Selecting one of the crystals of space group Pnma by its mean nearest-neighbour distance

Calculations with rigid-ion Morse in LAMMPS 22 Jul 2025 search 12 crystals of space group Pnma for a mean nearest-neighbour distance of 1.9786 Å, within 0.0200 Å. One candidate is calculated at a time.

The mean atomic mass is already available for each candidate. It is shown in the table.

| candidate | mean atomic mass (u) |
|---|---|
| Al2GeO5 | 26 |
| SrZnO2 | 46 |
| ZnSnO3 | 46 |
| ZnSiO3 | 28 |
| Ba2SnO4 | 65 |
| Al2SnO5 | 32 |
| MgSnO3 | 38 |
| Mg2SiO4 | 20 |
| CaTiO3 | 27 |
| SrSnO3 | 51 |
| Ba2SiO4 | 52 |
| Al2SiO5 | 20 |

The search was guided by earlier results for crystals of space group Pnma. In these, the mean nearest-neighbour distance is mostly larger where the mean atomic mass is higher.

The search begins with SrSnO3, which gives 2.1642 Å. This is too high. A crystal with a lower mean atomic mass is next. This is MgSnO3, with a mean atomic mass of 38 u. It gives 2.0414 Å. By a linear estimate, the target lies at a mean atomic mass of about 31 u. The nearest candidate left is Al2SnO5 (32 u). It gives 1.7781 Å. Of the values computed in three runs, the one for MgSnO3 (2.0414 Å) came closest. By those results and the search rule, the wanted crystal should have a mean atomic mass between 32 u and 38 u. No untried candidate falls there, so the search ends without a result.